Minimum optical phonon frequency of TiSi2 (Fddd) as a function of pressure

At what pressure is the minimum optical phonon frequency of TiSi2 (Fddd) equal to 197 cm⁻¹, within 1 cm⁻¹? PBEsol calculations in VASP 6.6.1 give the answer. Calculations can be done at 0, 4, 8 and 12 GPa and at no other setting.

Starting at 0 GPa gives 190 cm⁻¹.

Starting at the extreme setting left a value that is too low. Every remaining setting lies on one side. The next run uses 4 GPa and gives 196 cm⁻¹. The result lies within the tolerance, so no further run is needed.